## Locating the biaxial strain in the (001) plane at which SnO2 (rutile) reached the desired minimum optical phonon frequency

In this section, the biaxial strain in the (001) plane was sought at which the minimum optical phonon frequency of SnO2 (rutile) reached 114.1 cm⁻¹ to within 0.5 cm⁻¹. The runs were made with PBE in VASP 6.6.1. No settings other than 0, +0.5, +1 and +1.5 % could be used for the runs.

At +1.5 %, the first calculation yielded 120.9 cm⁻¹. The first run used the extreme setting at one end of the available range, and its value was already too high. Only settings on one side of it could therefore bring the value down, and the next run used +0.5 %, which gave 114.0 cm⁻¹. The result was therefore close enough to the target of 114.1 cm⁻¹, and no further runs were made. Exactly 114.1 cm⁻¹ would have required a setting of about +0.514 %, as interpolated between the runs.